### Finding the biaxial strain in the (001) plane that gives Ba2SrTi3O9 (Pm) a target in-plane stress

The target here is an in-plane stress of −2.836 GPa for Ba2SrTi3O9 (Pm), accepted within 0.600 GPa. Runs at different values of the biaxial strain in the (001) plane are calculated with r2SCAN in VASP 6.6.1 until one meets it. No run can be made at settings other than -2.4, -1.2, +1.2 and +2.4 %.

The search starts at +2.4 %, where the result is 4.637 GPa. A result that is too high can be corrected with a known relation, namely that more stretching needs more tensile stress. Following it, the search continues at +1.2 %, which gives 2.210 GPa. The last two results define a straight line that reaches the target at about −1.3 %. Since the closest setting available is −1.2 %, the next run uses it and gives −2.588 GPa. This result is within the tolerance, so the search ends here.